We look for the share of S replaced by Se at which the mean nearest-neighbour distance of GeSnS2 (P2_1/c) reaches 2.485 Å, within 0.003 Å, and answer this with r2SCAN+rVV10 calculations in VASP. At present the workflow accepts just the settings 0, 12.5, 50, 87.5 and 100 %.

We begin with a run at 100 %, which gives 2.611 Å.

At the outermost setting the first run gives a value that is too high. The remaining candidates all lie on one side, and the next run, with 87.5 %, gives 2.580 Å.

A straight line through the last two runs reaches the target at about 49 %. The nearest available setting is 50 %, and it gives 2.509 Å.

The change goes the right way but does not reach the target yet. A run further on, at 12.5 %, gives 2.485 Å.

This is within the tolerance, so the search ends.